The maximum zone-centre phonon frequency without LO shift of Na2TaNbO6 (R3) as a function of biaxial strain in the (0001) plane

We seek the biaxial strain in the (0001) plane for which the calculated maximum zone-centre phonon frequency without LO shift of Na2TaNbO6 (R3) equals 905.7 cm⁻¹ within 2.0 cm⁻¹. All runs use PBE in the unnamed code. Only the settings -3, -1.5, 0, +1.5 and +3 % can be computed.

At 0 %, the starting point, the result is 897.5 cm⁻¹. The result falls short of the target, but from one run alone the direction of change is unknown. A second run at +3 % gives 880.4 cm⁻¹. A straight line through the last two points puts the target near −1.4 %. We run at −1.5 %, the nearest available setting, and obtain 906.9 cm⁻¹. Since this value is within the tolerance, no further run is needed. In total, the search took three runs.

The following table gives the runs in the sequence in which they were carried out.

| strain (%) | max. phonon at Γ, no LO shift (cm⁻¹) |
|---|---|
| 0 | 897.5 |
| 3 | 880.4 |
| −1.5 | 906.9 |